Goal: find the strain along [0001] under uniaxial stress at which Sc2InN3 (P-3m1) has a density of 5.771 g/cm³, give or take 0.007 g/cm³. Method: PBEsol in SIESTA. The settings we could run are -2, -1, 0, +1 and +2 %. Nothing in between was computed.

Run 1 at 0 % comes out at 5.822 g/cm³. The value so far is too high. Since stretching a crystal usually lowers its density, the next run goes to +1 %, which gives 5.786 g/cm³. Still short of the target in the right direction, so I continued to +2 % and got 5.750 g/cm³. The target of 5.771 g/cm³ lies between the results for +1 % and +2 %, which are neighbouring settings, but neither result is within the tolerance. The closest is +1 %, with 5.786 g/cm³. A straight line between the two results reaches the target at about +1.4 %.

All runs described above are collected in the table below, in run order.

```
strain (%)  density (g/cm³)
0                     5.822
1                     5.786
2                     5.750
```